# Finding the pressure that gives Sr3SbAs (Pm-3m) a chosen change in volume per atom

The question here is which pressure brings the change in volume per atom of Sr3SbAs (Pm-3m) to -2.816 %, with a tolerance of 0.200 %. The runs were done with PBEsol+D3(BJ) in VASP. Only the settings 0.5, 1, 1.5 and 2 GPa are available for runs.

The first run, at 2 GPa, gives -5.074 %.
Starting from an extreme setting gave a value that is too low. That leaves settings on one side only, and the next run, with 1 GPa, gives -2.690 %.
That is within the tolerance, which ends the search after two runs.